# Screening crystals of space group Cmcm for a target transverse speed of sound

Which of 13 crystals of space group Cmcm reaches a transverse speed of sound of 3.61 km/s, within 0.10 km/s? To answer this, the transverse speed of sound is computed with PBEsol in VASP 6.6.1 for one candidate at a time.

The table below lists the volume per atom of each candidate, as known from earlier calculations.

| candidate | volume per atom (Å³) |
|---|---|
| GdCN2F | 11.807 |
| LaPt | 24.306 |
| HfSi2 | 15.893 |
| SnSbClO2 | 17.515 |
| MgVO3 | 13.858 |
| BaSi | 30.461 |
| WO3 | 13.970 |
| K2AuAs | 28.810 |
| BiCN2F | 12.611 |
| ZrSi2 | 16.333 |
| Al3Sb2As | 21.436 |
| ScCN2F | 10.349 |
| TiSi2 | 13.914 |

The choice is guided by earlier results for crystals of space group Cmcm, where the transverse speed of sound is mostly lower when the volume per atom is larger.

Beginning with GdCN2F, the workflow obtains a transverse speed of sound of 2.84 km/s.

This is too low, so the next candidate should have a smaller volume per atom. The choice is ScCN2F, whose volume per atom is 10.349 Å³, and it gives 3.66 km/s.

With this value the crystal meets the requirement, and no further candidates need to be calculated.